We want the biaxial strain in the (0001) plane at which WSiC2 (P6_3mc) has a volume per atom of 11.38 Å³, to within 0.03 Å³. The runs use PBEsol in GPAW. The available settings are -3, -2, -1 and 0 %. There are no runs at any other setting.

At -3 %, the result is 11.03 Å³.

We know that stretching a crystal usually gives it more volume. With the current value too low, that points to -2 %, and the run there gives 11.20 Å³.

A straight line through the last two runs reaches the target at about -0.9 %. The nearest available setting is -1 %, which gives 11.37 Å³.

That is within the tolerance, so the search stops here.